Adjustment of the density of TiSi2O6 (C2) by variation of the biaxial strain in the (001) plane

The density of TiSi2O6 (C2) is to be brought to 2.46 g/cm³, within 0.01 g/cm³, by choice of the biaxial strain in the (001) plane. Runs at several settings are calculated with AM05+U in VASP. Runs can be performed at the following settings only: -2.4, -1.6, -0.8 and 0 %.

First, 0 % is tried. This gives 2.39 g/cm³. It is known that stretching a crystal usually lowers its density. With the current value too low, the search was therefore moved to -0.8 %, which gave 2.43 g/cm³. The linear estimate from the last two runs is about -1.40 %. At -1.6 %, the closest setting available, 2.46 g/cm³ is obtained. Since the tolerance is satisfied, the search stops at this point, after three runs.